Screening crystals that contain phosphorus for a target volume per atom

The question is which of 14 crystals that contain phosphorus reaches a volume per atom of 14.18 Å³ within 0.60 Å³. Calculations with PET-OMat-S in UPET 0.3.1 address one candidate at a time.

The mean atomic mass of each candidate is already known:

| candidate | structure | mean atomic mass (u) |
|---|---|---|
| AlGaAsP | I2_12_12_1 | 50.65 |
| AlGa3As2P2 | R3m | 55.99 |
| Na4Fe4As3P | Pmm2 | 47.59 |
| Ge2SnPbAs2P2 | Cm | 85.37 |
| Al2In2SbAs2P | Pmm2 | 73.27 |
| LiLaSnP2 | Pmmm | 65.30 |
| GaB2PN2 | I-4m2 | 25.06 |
| AlInAsP | R3m | 61.92 |
| Cr2W2PN3 | P3m1 | 68.08 |
| FeP4 | C2/c | 35.95 |
| AlGa3P2N2 | Cm | 40.76 |
| Al2PN | P-3m1 | 24.74 |
| In2Pt10AsP | Pmmm | 163.31 |
| Al3Ga3SbP5 | P3m1 | 47.23 |

Earlier results for crystals that contain phosphorus show that those with a higher mean atomic mass mostly have a larger volume per atom. This guides the choice of candidates.

First candidate: Ge2SnPbAs2P2. Its volume per atom is 22.56 Å³.

A candidate with a lower mean atomic mass should bring the value down. The next one is FeP4, whose mean atomic mass is 35.95 u, and it gives 14.52 Å³.

This crystal satisfies the search for 14.18 Å³. Total: two runs.